Goal: a transverse strain of -0.17 % for Ba (bcc), within 0.01 %, by choice of strain along [111] under uniaxial stress. The runs are done with PBEsol in the unnamed code. The choice of settings is limited to -2.4, -1.2, +1.2 and +2.4 %.

The first run, at -2.4 %, gives 0.12 %. So far the result is too high. We know that a crystal that is stretched in one direction usually shrinks across it. This points to +1.2 % as the next setting, which gives -0.07 %. From the last two runs, a linear estimate gives roughly +3.1 %. The nearest setting is +2.4 %, with a result of -0.17 %. The value is close enough to the target, so the search ends after three runs.